## Finding the biaxial strain in the (100) plane at which MgZn3O4 (I-42m) reaches a wanted in-plane stress

Using VASP with PBE, we search for the biaxial strain in the (100) plane at which the in-plane stress of MgZn3O4 (I-42m) equals 1.299 GPa, allowing 0.200 GPa. Runs can be performed at -1.5, -0.75, +0.75 and +1.5 %, but not at any intermediate setting.

A first run at -1.5 % gives -1.612 GPa.
Because more stretching needs more tensile stress, a value that is too low points toward +0.75 %. That run gives 0.719 GPa.
By a linear estimate the target lies near +1.31 %. The nearest setting we can use is +1.5 %, which gives 1.407 GPa.
This meets the target: at +1.5 %, the result is 1.407 GPa, after three runs.